The aim is to find the biaxial strain in the (10-10) plane at which KIn9Co2 (P6/mmm) attains a volume per atom of 23.696 Å³ (tolerance 0.090 Å³). Calculations with PBEsol in Quantum ESPRESSO are used to answer this. Results can be obtained at -3, -1.5, 0, +1.5 and +3 %. Intermediate or additional settings are not available.

The first run, at 0 %, gives 22.818 Å³. At this stage the result is too low. It is known that stretching a crystal usually gives it more volume. The search therefore moves to +3 %, where the value is 23.706 Å³. With this result inside the tolerance, the search stops. An interpolation between the runs places the exact value of 23.696 Å³ at approximately +2.97 %.